Picking a crystal with a given longitudinal speed of sound from crystals of three elements

This search goes through 12 crystals of three elements to find one with a longitudinal speed of sound of 8.635 km/s, within 0.200 km/s. The longitudinal speed of sound is calculated for one candidate at a time, using MACE-MPA-0 in MACE.

We start from the mean nearest-neighbour distance of the candidates, which earlier calculations have already provided.

```
candidate         mean nearest-neighbour distance (Å)
HfRu2Ge (P4/mmm)                                2.687
ZrNbC2 (P4/nmm)                                 2.260
Cu12Sn3Sb (Pmm2)                                2.634
Ti2NiRh (P4/mmm)                                2.631
FeNi2Pt (Imma)                                  2.601
PtRuW6 (P4/mmm)                                 2.782
TaNbB2 (R-3m)                                   2.301
Ti3SnC (Pm-3m)                                  2.283
ZrIn3N4 (Pm-3m)                                 2.360
VSiGe (P4mm)                                    2.582
In3Te2S (P-3m1)                                 2.995
In8NiAu (C222)                                  2.737
```

In earlier results for crystals of three elements, the crystals with a lower longitudinal speed of sound were mostly the ones with a larger mean nearest-neighbour distance, so we use the mean nearest-neighbour distance to guide the search.

First up is Ti2NiRh, with a longitudinal speed of sound of 5.119 km/s. That is too low, so we pick a crystal with a smaller mean nearest-neighbour distance next: ZrNbC2, whose mean nearest-neighbour distance is 2.260 Å. It gives 8.669 km/s. So this crystal matches within the tolerance, and the search stops here.